We look for the biaxial strain in the (0001) plane that brings the band gap of MgCN2 (R-3m) to 3.61 eV, to within 0.02 eV, calculating with PBEsol in Quantum ESPRESSO. Calculations were possible only at -1.2, 0, +1.2 and +2.4 %.

The search begins at 0 %, with a result of 3.65 eV.

The value is above the target. With only one run we cannot tell which direction helps, so we try +1.2 % as well, which gives 3.74 eV.

Since the result moved away from the target, we try the other side at -1.2 %. The result is 3.54 eV.

Neither -1.2 % nor 0 % brings the result within the tolerance, although the target of 3.61 eV lies between the two, and no setting sits between them. The best we can do is 0 %, which gives 3.65 eV. Drawing a straight line between the two results, the target would be reached at about -0.4 %.